For CaZrO3 (Cm) we are looking for the biaxial strain in the (010) plane that gives a volume per atom of 13.383 Å³, with a tolerance of 0.020 Å³. The calculations use MACE-MPA-0 in MACE. The settings we can run are -2.4, -1.6, -0.8 and 0 %, and those are the only ones available to us.

A first run at 0 % gives 13.499 Å³. Here the physics tells us where to go: stretching a crystal usually gives it more volume. Our value is too high, so we step to -0.8 % and get 13.392 Å³. That falls within the tolerance, so we are done.